# Screening crystals of space group Fm-3m for a desired formation energy

The aim is to identify which of 11 crystals of space group Fm-3m has a formation energy of -1.3489 eV/atom, to within 0.0800 eV/atom. The formation energy is calculated with PBEsol in VASP, one candidate at a time.

For each candidate, the mean nearest-neighbour distance has been determined in previous calculations, as summarised in the table below.

\begin{tabular}{lr}
\hline
candidate & mean nearest-neighbour distance (Å) \\
\hline
ZrNbCl6 & 2.421 \\
GaFe3 & 2.453 \\
K2InBiI6 & 3.319 \\
BaLi3 & 3.491 \\
Sr2HgOsO6 & 2.149 \\
NaSr2NbS6 & 2.611 \\
RbTlCl3 & 2.885 \\
Ba2ZnTeO6 & 2.154 \\
Cs2CoAgF6 & 2.216 \\
SrCaRu2O6 & 2.107 \\
Tl2SnF6 & 2.225 \\
\hline
\end{tabular}

In selecting candidates, use is made of the observation, based on earlier results for crystals of space group Fm-3m, that a larger mean nearest-neighbour distance is mostly associated with a higher formation energy.

For Ba2ZnTeO6, the first crystal considered, the formation energy comes out as -2.0816 eV/atom. This value is too low, so a crystal with a larger mean nearest-neighbour distance is considered next: NaSr2NbS6, whose mean nearest-neighbour distance is 2.611 Å. It gives -1.0532 eV/atom. Linear estimation from the two latest results indicates a mean nearest-neighbour distance of about 2.480 Å. Of those remaining, GaFe3 (2.453 Å) is the nearest, and it gives -0.1247 eV/atom. This departs from the rule of thumb: the result for GaFe3 lies further from the target, so factors other than the mean nearest-neighbour distance must also play a part. To lower the result, a candidate with a smaller mean nearest-neighbour distance is selected, namely Tl2SnF6 (2.225 Å). It yields -2.2036 eV/atom. A straight line through the last two results places the target at a mean nearest-neighbour distance of about 2.319 Å. Of the remaining candidates, ZrNbCl6 comes nearest, with 2.421 Å, and it gives -1.3933 eV/atom. The result matches the target of -1.3489 eV/atom within the tolerance, so this crystal is identified as the one sought.